### Screening crystals of four elements for a target shear modulus

In this section, 11 crystals of four elements were searched for one with a shear modulus of 138.2 GPa to within 4.0 GPa. The runs were made one after another with r2SCAN in VASP. Earlier calculations had already given the volume per atom for every candidate. These values are collected below.

| candidate | structure | volume per atom (Å³) |
|---|---|---|
| LaYSi2O7 | C2 | 13.741 |
| MgHgSn2As4 | I-4 | 28.047 |
| MgCdSeS | Pmm2 | 25.666 |
| GaHgSbTe | R3m | 31.955 |
| Sr2HfGeO6 | Fm-3m | 12.291 |
| Cd3HgSeS3 | P3m1 | 26.470 |
| Sr6Si2SO | C2/m | 29.702 |
| CdSiAsP | I2_12_12_1 | 22.539 |
| SrCa2AsBr3 | P4/mmm | 31.649 |
| YSc2AlN4 | P2/m | 11.617 |
| AlCdSbSe | R3m | 29.054 |

Earlier results for crystals of four elements had shown that those with a larger volume per atom mostly had a lower shear modulus, and this guided the choice. For AlCdSbSe, the first candidate, the shear modulus was 23.9 GPa. As the value was below the target, YSc2AlN4 was calculated next, having a smaller volume per atom, 11.617 Å³. It gave 136.8 GPa. The crystal YSc2AlN4 met the target with 136.8 GPa, after two runs.